This section searches 13 crystals that contain sodium for a crystal with a band gap of 6.35 eV, to within 0.40 eV. Each candidate in turn is calculated in VASP 6.6.1 with G0W0@PBEsol. Before these calculations, all structures were relaxed with PBEsol. Each candidate's mean atomic mass is known beforehand and appears in the table below.

```
candidate  structure  mean atomic mass (u)
Na2Be3S4       P-6m2                    22
NaI        rock salt                    75
NaAgF2        P4/mmm                    42
BaNaP          P-62m                    64
NaCaP          P-62m                    31
NaRhO2          R-3m                    39
NaLi3F4        Pm-3m                    15
Na3CaYTe4      P-43m                    79
NaHF2           R-3m                    15
Na2TiMoO6         R3                    29
NaPN2          I-42d                    20
NaInW2O8          P2                    53
NaNO3           R-3c                    17
```

Earlier results for crystals that contain sodium show that those with a higher mean atomic mass mostly have a smaller band gap. This trend guides the choice of candidates.

The search starts with Na2Be3S4. Its band gap is 4.07 eV. Being too low, the value points to a lower mean atomic mass. Accordingly, NaLi3F4 (15 u) is calculated next, giving 12.25 eV. The linear estimate from the last two results is a mean atomic mass of about 20 u. Closest to this among those left is NaPN2 at 20 u, giving 6.49 eV. Here the target of 6.35 eV is met, and the crystal in question has been found after three runs.